Locating a chosen elastic constant C11 among crystals of space group P4mm that contain palladium

The task is to find, among 13 crystals of space group P4mm that contain palladium, one whose elastic constant C11 is 239.68 GPa within 6.00 GPa. Candidates are calculated one by one with PET-OMat-S, using UPET. Earlier calculations give the formation energy of each candidate, as listed in the following table.

```
candidate    formation energy (eV/atom)
MnFe2Ni7Pd2                       −0.09
PdPtSiGe                          −0.43
TiCoCuPd                          −0.32
Mn3CoNiPd                         −0.09
FeCo3Ni3Pd                         0.00
Ba2Pd4Sb3P                        −0.71
MnFe3Ni3Pd                        −0.04
BaPd2AsP                          −0.77
MnNi4Pd2Pt                        −0.08
Co2Pd2RuSi5                       −0.35
NiPdSiGe                          −0.33
MnFeNi9Pd                         −0.06
MnFe6PdPt2                        −0.06
```

Within crystals of space group P4mm that contain palladium, earlier results show the elastic constant C11 mostly rising as the formation energy does, so that a higher formation energy points to a higher elastic constant C11. This guides the selection.

1. The search starts with PdPtSiGe. Its elastic constant C11 is 155.57 GPa.
2. Being too low, the value points to a higher formation energy. Accordingly, MnFeNi9Pd (−0.06 eV/atom) is calculated next, giving 248.93 GPa.
3. Since the value exceeds the target, the search moves to MnFe2Ni7Pd2, whose formation energy of −0.09 eV/atom is lower. Its result is 236.91 GPa.

Since this falls within the tolerance, the search is complete and this crystal is the answer.